Which of these 11 crystals of four elements has a maximum zone-centre phonon frequency without LO shift of 533.7 cm⁻¹, within 20.0 cm⁻¹? We'll check them one by one, using MACE-MPA-0 in MACE.

First, the volume per atom of each candidate. These come from earlier calculations.

| candidate | structure | volume per atom (Å³) |
|---|---|---|
| Cd3Hg3SeS5 | P3m1 | 27.34 |
| BaHf2PbO6 | Amm2 | 14.75 |
| MgSnPbTe3 | P3m1 | 31.72 |
| ZnCdSb2O7 | Imma | 12.45 |
| Mg4HfSnO8 | C2/m | 12.01 |
| HfTiZn2O6 | C2/m | 12.70 |
| HfGeSnC | P3m1 | 19.74 |
| Hf2CoNi3Si4 | C222 | 13.61 |
| Al2In3As3P2 | R3m | 25.79 |
| Ge2SnTeSe2 | P3m1 | 26.89 |
| NbCrS2O2 | Cmmm | 15.36 |

Earlier results for crystals of four elements show a pattern. Those with a larger volume per atom mostly have a lower maximum zone-centre phonon frequency without LO shift. We use that to pick the next candidate.

1. We start with Mg4HfSnO8. Its maximum zone-centre phonon frequency without LO shift comes out at 644.4 cm⁻¹.
2. Too high. So next we want a larger volume per atom. That's NbCrS2O2, at 15.36 Å³. It gives 698.3 cm⁻¹.
3. That's the wrong way for NbCrS2O2, even though the rule of thumb said otherwise. So the volume per atom isn't everything. The search goes on. Since the result exceeds the target, HfGeSnC follows, its volume per atom being larger at 19.74 Å³. The result is 533.7 cm⁻¹.

That matches 533.7 cm⁻¹. This is the one. It took three runs.